## SiGeN2O (Cc): biaxial strain in the (010) plane required for a given minimum direct gap

This search determined the biaxial strain in the (010) plane at which the minimum direct gap of SiGeN2O (Cc) equalled 4.36 eV within 0.04 eV, using LDA in CP2K. Before these calculations, all structures had been relaxed using PBEsol. At no setting other than -3, -1.5, 0, +1.5 and +3 % was a run possible.

A first calculation at +3 % yielded 3.38 eV. At the outermost setting, the first run had returned a value below the target. The search continued on the one remaining side with 0 %, which gave 4.01 eV.

A linear estimate from the last two runs gave about −1.7 %, and the calculation was therefore made at −1.5 %, the nearest setting, yielding 4.27 eV. The change was in the right direction but too small. A run further along, at −3 %, gave 4.49 eV. The search ended without a matching setting. Between −3 % and −1.5 %, which were adjacent, the results bracketed 4.36 eV without either lying within the tolerance. The nearest value, 4.27 eV, belonged to −1.5 %. A straight line through both results crossed 4.36 eV near −2.1 %.